At which biaxial strain in the (001) plane does the band gap of ZrHf3O8 (P-42m) reach 6.93 eV, within 0.01 eV? Calculations with PBE0@PBE in GPAW 26.7.0 are used to answer this question. The geometries were not optimised in these calculations but taken from an earlier relaxation with PBEsol. Calculations are available only at the following settings: -0.5, 0, +0.5 and +1 %.

An initial run is made at 0 %, and it gives 7.12 eV.

The result is too high. To learn which way the value moves, a second calculation is made at -0.5 %, which returns 7.14 eV.

The step took the value further from the target, so +1 %, on the opposite side, is tried next. It returns 6.94 eV.

That is close enough to the target of 6.93 eV, so the search stops after three runs.